Target band gap for BeS (wurtzite): search over pressure

Using GPAW with PBE, we vary the pressure for BeS (wurtzite) until its band gap comes to 4.76 eV, within 0.01 eV. Calculations can be done at 0, 5, 10 and 20 GPa only, which sets the resolution of the answer.

At 10 GPa, the first result is 4.69 eV.

The first value is too low, and one point gives no direction. The run at 5 GPa returns 4.76 eV. The result is close enough to 4.76 eV, and no further runs are needed.